Exercise: at which biaxial strain in the (010) plane does the in-plane stress of NaLiIr2O4 (P2/m) reach 2.415 GPa, within 0.500 GPa? We answer this with PBE calculations in Quantum ESPRESSO. Consider only -2.4, -1.2, +1.2 and +2.4 %, since runs at any other setting are not possible here.

We begin at -1.2 % and obtain -2.789 GPa. The current result is too low. It is known that more stretching needs more tensile stress. The search therefore moves to +2.4 %, which gives 4.838 GPa. From the last two runs, a linear estimate gives +1.3 %. The run at the nearest setting, +1.2 %, yields 2.521 GPa. This meets the target of 2.415 GPa within the tolerance. The search ends after three runs.

The complete sequence of runs is summarized below.

| strain (%) | in-plane stress (GPa) |
|---|---|
| -1.2 | -2.789 |
| 2.4 | 4.838 |
| 1.2 | 2.521 |